## Looking through crystals that contain oxygen for a crystal of the right mean nearest-neighbour distance

We want to find, among 15 crystals that contain oxygen, one with a mean nearest-neighbour distance of 2.11 Å (within 0.02 Å). Each candidate is calculated in turn using PBE in SIESTA.

The table below lists the mean atomic mass of each candidate, which is known in advance.

| candidate | mean atomic mass (u) |
|---|---|
| LaAlO3 (Imma) | 43 |
| TaNbAs2O10 (Pm) | 42 |
| ZnBe3O4 (I-42m) | 20 |
| MgZnGe2O4 (Cmmm) | 37 |
| Ba2NbBiO6 (P4/mmm) | 67 |
| AlGaSiO (P3m1) | 35 |
| SrCaHfGeO6 (F-43m) | 47 |
| Na3LiC2O6 (Cm) | 16 |
| MoSiO5 (Amm2) | 29 |
| ZrHf3O8 (I-42m) | 63 |
| HfSiGeO6 (P2) | 42 |
| TiMnO3 (R3c) | 30 |
| Sr2MoO4 (I4/mmm) | 48 |
| CaZn3O4 (Pm) | 38 |
| SnSiO4 (P6_3) | 35 |

For crystals that contain oxygen, earlier results show that those with a higher mean atomic mass mostly have a larger mean nearest-neighbour distance. That helps decide which candidate to try next.

I started with TiMnO3, whose mean nearest-neighbour distance comes out as 1.92 Å. The value is below the target. A crystal with a higher mean atomic mass is needed, so I took LaAlO3 (mean atomic mass of 43 u), and it gives 2.04 Å. A linear estimate based on the last two results points to a mean atomic mass of around 51 u. I took Sr2MoO4, whose mean atomic mass of 48 u is closest, and got 2.15 Å. From a straight line through the two most recent results, the target should sit at a mean atomic mass of about 46 u. The best match left is SrCaHfGeO6 at 47 u, giving 2.11 Å. So this is the one, and the search ends after four runs.